Crystals of three elements screened by effective electron mass

Question: which of the 13 crystals of three elements has an effective electron mass of 0.343 mₑ, within 0.030 mₑ? The effective electron mass is calculated with PBEsol in VASP 6.6.1, one candidate at a time.

Earlier calculations give the following values of band gap for the candidates.

<table>
<tr><th>candidate</th><th>structure</th><th>band gap (eV)</th></tr>
<tr><td>HfSn5N8</td><td>I-4</td><td>0.357</td></tr>
<tr><td>Ti3GeO8</td><td>P2/m</td><td>1.573</td></tr>
<tr><td>ZnCdSe2</td><td>Cm</td><td>0.766</td></tr>
<tr><td>Cd3Te2S</td><td>I-4m2</td><td>0.502</td></tr>
<tr><td>CsKS2</td><td>P-62m</td><td>1.543</td></tr>
<tr><td>Ga5As3P2</td><td>Cm</td><td>0.928</td></tr>
<tr><td>YTaO4</td><td>P2_1/c</td><td>2.729</td></tr>
<tr><td>ZnCd3Se8</td><td>R-3</td><td>0.514</td></tr>
<tr><td>PbTiO3</td><td>I4/m</td><td>2.175</td></tr>
<tr><td>Ba3GeO4</td><td>Pm-3m</td><td>1.447</td></tr>
<tr><td>Ga3InN4</td><td>Amm2</td><td>0.776</td></tr>
<tr><td>Zn4Te3Se</td><td>Amm2</td><td>0.687</td></tr>
<tr><td>Ca4PdS6</td><td>R-3c</td><td>0.690</td></tr>
</table>

In earlier results for crystals of three elements, the effective electron mass is mostly larger where the band gap is larger. This is used to select among the candidates.

First, ZnCdSe2. Result: 0.073 mₑ.

The result falls short of the target. Next: Ba3GeO4, whose band gap is larger (1.447 eV). Result: 0.335 mₑ.

The target is 0.343 mₑ, and this crystal meets it. Total: two runs.